Among 14 crystals that contain lithium, the aim is to find one with a minimum direct gap of 1.05 eV, within 0.20 eV, by calculating the minimum direct gap with vdW-DF-C09 in SIESTA for one candidate after another. Listed below is the volume per atom of each candidate, taken from earlier calculations.

```
candidate,volume per atom (Å³)
Li3As (Fm-3m),14.468
LiH2N (Fddd),7.709
LiRhO2 (R-3m),9.398
Li2SiTe3 (Imm2),29.452
Li3Sb (Fm-3m),17.558
LiSiNO (Pca2_1),9.931
LiSbSO (R3m),16.124
Li3Bi (Fm-3m),18.949
Li2TaSbO6 (R3),10.603
Li3SnC2 (Imm2),17.094
LiScAs2O7 (C2),12.499
LiAlO2 (R-3m),8.227
LiPb2BiO6 (R3),14.195
LiH2N (P4_2/ncm),7.057
```

Among crystals that contain lithium, a larger volume per atom has mostly gone with a smaller minimum direct gap in earlier results, and this guides the search.

To begin with, LiH2N (P4_2/ncm) is calculated and yields 3.41 eV.

With the result above the target, Li3As is chosen for its larger volume per atom of 14.468 Å³. It gives 2.32 eV.

Next, because the value is too high, comes Li3Bi, whose volume per atom of 18.949 Å³ is larger. Its result is 0.99 eV.

The crystal thus meets the target within the tolerance, and the search ended.